We determine the pressure at which the Fermi velocity of WMoN2 (P-3m1) reaches 7.245 ×10⁵ m/s within 0.020 ×10⁵ m/s, using PBE calculations in Quantum ESPRESSO. The accessible settings are limited to 0, 4, 8 and 16 GPa.

At 8 GPa, the initial calculation yields 7.428 ×10⁵ m/s.

The value exceeds the target. Since a single run gives no direction, we try 0 GPa next, obtaining 7.248 ×10⁵ m/s.

Agreement with the target of 7.245 ×10⁵ m/s is within the tolerance, which concludes the search after two runs.